Finding a crystal with a given volume per atom among crystals that contain gallium

Among 11 crystals that contain gallium, we looked for one with a volume per atom of 32.72 Å³, allowing 0.80 Å³, and evaluated the candidates one by one with PBE+D3 in SIESTA 5.4.2. We already had the mean atomic mass of each candidate, listed here.

\begin{tabular}{lrr}
\hline
candidate & structure & mean atomic mass (u) \\
\hline
GaIn2P3 & Cm & 65 \\
GaIn2Sb3 & Cm & 111 \\
Ga2In3AsP4 & R3m & 68 \\
GaInN2 & Cm & 53 \\
Ga3AlAs4 & P3m1 & 67 \\
Al2GaAsP2 & I-4m2 & 43 \\
AlGaIn2Sb4 & Cm & 102 \\
AlGaInSb3 & Cm & 96 \\
Al2Ga2SiO8 & C2/m & 27 \\
GaIn2N3 & Cm & 57 \\
GaIn2As3 & Cm & 87 \\
\hline
\end{tabular}

Earlier results for crystals that contain gallium show that those with a higher mean atomic mass mostly have a larger volume per atom, which guides the choice among these candidates. The search began with GaIn2N3, with a result of 14.61 Å³. The result is under the target, so the next choice was GaIn2Sb3, with its higher mean atomic mass of 111 u. It gives 33.72 Å³. A linear estimate from the last two results points to a mean atomic mass of about 108 u. Among those left, AlGaIn2Sb4 (102 u) is closest, with a result of 32.75 Å³. This is within the tolerance, so the crystal sought has been found after three runs.